Search over biaxial strain in the (100) plane for GaIn7Sb2As6 (Pm). Target density: 5.38 g/cm³ within 0.01 g/cm³. Each run is a PET-OMat-S calculation in UPET. The choice is limited to -0.8, 0, +0.8 and +1.6 %. Runs at other settings are not possible.

First setting 0 %. The value comes out as 5.33 g/cm³.

Stretching a crystal usually lowers its density. The value so far is too low. So -0.8 % is tried next. It gives 5.38 g/cm³. The target was 5.38 g/cm³. This result is within the tolerance. No further runs are needed.